At what pressure does W3MoO12 (P4mm) have a lattice parameter c of 3.79 Å, within 0.01 Å? LDA runs in SIESTA 5.4.2 are used to find out. The available settings are 0, 4, 8, 12 and 16 GPa, and nothing in between can be run.

A first calculation at 0 GPa returns 3.89 Å. The value so far is too high. Since pressure usually shortens the lattice parameters, the next setting is 4 GPa. It gives 3.85 Å. The change helped but did not suffice. At 8 GPa, further along, the value is 3.83 Å. A straight line through the last two runs reaches the target near 16.0 GPa. The nearest available setting is 16 GPa, which gives 3.79 Å. Close enough to 3.79 Å. The search stops after four runs.